At which strain along [001] under uniaxial stress does the transverse strain of Co2Cu2Ag (C2/m) come to -0.45 %, within 0.09 %? This was determined from EAM calculations in LAMMPS. Only the settings -2, -1, +1 and +2 % are accessible in the present set of runs.

Starting from -2 %, we obtain 0.90 %. At this stage the result was too high. It is known that a crystal that is stretched in one direction usually shrinks across it, so -1 % was chosen next, giving 0.44 %. Linear estimation from the last two results places the target near +0.9 %, so we ran +1 %, which yields -0.42 %. No further settings were tried, as this value falls within the tolerance. The search thus required three runs.